Search for a target surface energy among films with (0001) faces that contain titanium

The aim is to find, among 8 films with (0001) faces that contain titanium, a crystal whose surface energy equals 2.06 J/m² to within 0.05 J/m². Candidates are evaluated successively by r2SCAN calculations with the unnamed plane-wave code.

The mean nearest-neighbour distance of each candidate, known from earlier calculations, is listed below.

```
candidate     crystal structure    film  mean nearest-neighbour distance (Å)
TiFeO3(0001)                R-3   9.2 Å                                 1.91
Ti4Al3(0001)             P6_3/m   4.5 Å                                 2.77
TiCoO3(0001)                R-3  14.0 Å                                 1.90
Ti3Ga(0001)            P6_3/mmc   6.9 Å                                 2.77
Ti2O3(0001)                R-3c  11.5 Å                                 1.96
Ti(0001)                 P6/mmm   9.3 Å                                 2.65
TiZnO3(0001)                R-3  18.4 Å                                 1.89
TiNiO3(0001)                R-3   9.2 Å                                 1.86
```

As earlier results for films with (0001) faces that contain titanium show, candidates whose mean nearest-neighbour distance is larger usually have a surface energy that is higher as well. The search is steered by this trend. For the first candidate, Ti3Ga(0001), the calculation yields 2.13 J/m². This result is too high, so a crystal with a smaller mean nearest-neighbour distance is chosen next: Ti(0001), with a mean nearest-neighbour distance of 2.65 Å. It gives 2.04 J/m². This crystal is therefore the one sought, and the search ends after two runs.